## Which of the crystals of space group I-42m has the wanted formation energy?

The task is to pick from 14 crystals of space group I-42m the one whose formation energy comes within 0.1000 eV/atom of -3.2513 eV/atom. Calculations with PBEsol in VASP 6.6.1 are run for one candidate at a time.

The mean nearest-neighbour distance of every candidate is already known from earlier calculations, and the values are collected in the following table.

\begin{tabular}{lr}
\hline
candidate & mean nearest-neighbour distance (Å) \\
\hline
Ca2AlAgTe4 & 2.75 \\
Mg2AlAuTe4 & 2.68 \\
TiCu2HgTe4 & 2.59 \\
NaAlHg2S4 & 2.39 \\
CsKY2Cd2N4 & 2.44 \\
K2Li2HfTiN4 & 2.15 \\
AlIn3P4 & 2.44 \\
Na4MgZn3As4 & 2.73 \\
Zr3HfO8 & 2.07 \\
GaAgHg2Te4 & 2.70 \\
Na2SrGeS4 & 2.44 \\
Rb3TaO8 & 1.87 \\
CaCu2SiTe4 & 2.61 \\
Na4ZnCdFe2As4 & 2.68 \\
\hline
\end{tabular}

Earlier results give a useful hint here. For crystals of space group I-42m, a larger mean nearest-neighbour distance mostly goes together with a higher formation energy, so we can use the mean nearest-neighbour distance of each candidate to guide the choice.

The first candidate is NaAlHg2S4, and its formation energy comes out as -0.6813 eV/atom. The value lies above the target, so the next candidate should have a smaller mean nearest-neighbour distance. We take Zr3HfO8, with 2.07 Å, and obtain -3.5675 eV/atom. Joining the last two results by a straight line, we expect the target near a mean nearest-neighbour distance of 2.11 Å. The closest remaining candidate is K2Li2HfTiN4, at 2.15 Å, which yields -0.9540 eV/atom. We now check whether any candidate remains worth computing. The results collected so far, interpreted through the rule that guided the search, indicate that the wanted crystal has a mean nearest-neighbour distance between 2.07 Å and 2.15 Å. Among the untried candidates there is none with a mean nearest-neighbour distance in that range, so the search for -3.2513 eV/atom ends here after three runs. The closest value we reached was -3.5675 eV/atom, belonging to Zr3HfO8.